Finding a crystal with the wanted substitution energy among point defects in crystals that contain aluminium

This page records a search among 11 point defects in crystals that contain aluminium for a substitution energy of 1.50 eV (tolerance 0.08 eV). Calculations were done one by one with PET-OMat-S in UPET 0.3.1. From earlier calculations I have the distance to the site's neighbours for every candidate:

```
candidate   crystal structure                                                                defect  mean distance to neighbours (Å)
Al2PN                    P3m1  Hg-doped, −0.5% biaxial strain in the (0001) plane, cell of 36 atoms                            2.454
Al3Cu2                  P-3m1                                            Au-doped, cell of 30 atoms                            2.721
AlGaIn2As4                I-4                                            Sn-doped, cell of 32 atoms                            2.657
Al3Ir                P6_3/mmc                                            Mo-doped, cell of 48 atoms                            2.752
ScAlN2                   R-3m                                             S-doped, cell of 28 atoms                            2.388
ScAlMgO4                  R3m                                            Pb-doped, cell of 28 atoms                            2.190
Al3InSb3As                R3m                                            Cd-doped, cell of 32 atoms                            2.774
Al3Ga2Sb5                  C2                                            Cd-doped, cell of 30 atoms                            2.811
AlGa2InP4               P-42m                                            Hg-doped, cell of 32 atoms                            2.558
Al3Cu                   P-3m1                                            Cd-doped, cell of 36 atoms                            2.866
TiAl2                I4_1/amd                                             V-doped, cell of 24 atoms                            2.808
```

Among point defects in crystals that contain aluminium, a larger distance to the site's neighbours has mostly gone with a lower substitution energy in earlier results, so I let that guide which candidate to try.

The search starts at Hg-doped Al2PN, whose substitution energy is 2.34 eV.

Too high. I moved to Hg-doped AlGa2InP4, whose distance to the site's neighbours is larger at 2.558 Å, and got 1.55 eV.

This crystal is the match, and the search is finished after two runs.